Sought: which of 15 crystals of three elements has a maximum zone-centre phonon frequency without LO shift of 213.9 cm⁻¹, within 30.0 cm⁻¹. The maximum zone-centre phonon frequency without LO shift is calculated with PET-OMat-S in UPET 0.3.1, one candidate at a time. Values of mean nearest-neighbour distance from earlier calculations are given for each candidate in the table below.

```json
[
  {"candidate": "VInC2 (P6_3mc)", "mean nearest-neighbour distance (Å)": 1.962},
  {"candidate": "CaV2C2 (P4mm)", "mean nearest-neighbour distance (Å)": 2.079},
  {"candidate": "ScVC2 (R-3m)", "mean nearest-neighbour distance (Å)": 2.154},
  {"candidate": "Nb3Co7W3 (R3m)", "mean nearest-neighbour distance (Å)": 2.516},
  {"candidate": "Ta3SbO10 (P4mm)", "mean nearest-neighbour distance (Å)": 1.917},
  {"candidate": "AlCoCu (half-Heusler)", "mean nearest-neighbour distance (Å)": 2.393},
  {"candidate": "Ta2AlIr (Pmmm)", "mean nearest-neighbour distance (Å)": 2.767},
  {"candidate": "AlAu2Sn (P-6m2)", "mean nearest-neighbour distance (Å)": 2.744},
  {"candidate": "Ga3AsP2 (P3m1)", "mean nearest-neighbour distance (Å)": 2.399},
  {"candidate": "ScIn3Pt2 (R3m)", "mean nearest-neighbour distance (Å)": 2.759},
  {"candidate": "FeNi5Pt2 (P4/mmm)", "mean nearest-neighbour distance (Å)": 2.572},
  {"candidate": "CoNiB (Fmmm)", "mean nearest-neighbour distance (Å)": 2.120},
  {"candidate": "Ti2AlMo (P4/mmm)", "mean nearest-neighbour distance (Å)": 2.736},
  {"candidate": "HfZnPd6 (P4/mmm)", "mean nearest-neighbour distance (Å)": 2.772},
  {"candidate": "Cr4AlN3 (P6_3/mmc)", "mean nearest-neighbour distance (Å)": 2.088}
]
```

Among crystals of three elements, a larger mean nearest-neighbour distance has mostly gone with a lower maximum zone-centre phonon frequency without LO shift in earlier results. The choice is guided by this.

The first candidate is Ti2AlMo, with a maximum zone-centre phonon frequency without LO shift of 301.9 cm⁻¹.

To bring the result down, Ta2AlIr is calculated next, with a larger mean nearest-neighbour distance of 2.767 Å. It gives 317.9 cm⁻¹.

For Ta2AlIr, the result went the wrong way, contrary to expectation from the mean nearest-neighbour distance. Other factors evidently play a part. The search is continued. Since the last value exceeds the target, a candidate with a larger mean nearest-neighbour distance is chosen. HfZnPd6 (2.772 Å) gives 197.8 cm⁻¹.

This crystal is the one sought, and the search ends.